**Finding the strain along [100] under uniaxial stress that gives W3Mo (P2/m) a chosen Fermi velocity**

Our task is to find the strain along [100] under uniaxial stress for which the Fermi velocity of W3Mo (P2/m) comes to 7.28 ×10⁵ m/s, allowing a deviation of 0.01 ×10⁵ m/s. The calculations are done with PBE in GPAW 26.7.0. Keep in mind that a different method, PBEsol, was used to relax the crystal structures before these calculations were done. Keep in mind that the search is limited to the settings -1.5, -0.75, 0, +0.75 and +1.5 %, because runs can only be carried out at these.

To start, we try 0 %, which gives 7.34 ×10⁵ m/s. We are above the target. To learn which way to go, we need a second run, and at -0.75 % it gives 7.31 ×10⁵ m/s.

Drawing a straight line through the last two results, we expect the target near -1.50 %. We take the closest setting we can, -1.5 %, and get 7.28 ×10⁵ m/s. The value is within the tolerance, which completes the search after three runs.